At which biaxial strain in the (001) plane does the density of TiSiO4 (Cmmm) come to 4.168 g/cm³, within 0.010 g/cm³? This question is addressed by PBE calculations performed with GPAW 26.7.0. The search is restricted to the discrete settings -2, -1, 0, +1 and +2 %.

Starting at 0 %, we obtain 4.113 g/cm³. The result to date is too low. It is established that stretching a crystal usually lowers its density, so the search continues with -1 %, for which a value of 4.171 g/cm³ is obtained. As this matches 4.168 g/cm³ within the tolerance, the procedure is complete after two runs. Interpolation indicates that exactly 4.168 g/cm³ corresponds to roughly -0.95 %.